Adjusting the biaxial strain in the (010) plane to give Nb2O5 (Pmmn) a chosen band gap

For Nb2O5 (Pmmn), the task is to find the biaxial strain in the (010) plane at which the band gap comes to 2.03 eV, give or take 0.01 eV. The runs were done with LDA in VASP 6.6.1. Since the calculations can only be done at 0, +0.75, +1.5 and +2.25 %, the question really comes down to which of these settings gets closest.

The first run, at 0 %, gives 1.99 eV. Starting at an extreme setting has a useful consequence here: the value was too low, so every remaining candidate lies on the same side. The next run used +1.5 % and returned 2.08 eV. The last two points, joined by a straight line, hit the target at about +0.67 %. The nearest setting to that is +0.75 %, which comes out at 2.04 eV. This result is within the tolerance, which ends the search.

If it helps, this table lists each run from the first to the last.

```
strain (%)  band gap (eV)
0                    1.99
1.5                  2.08
0.75                 2.04
```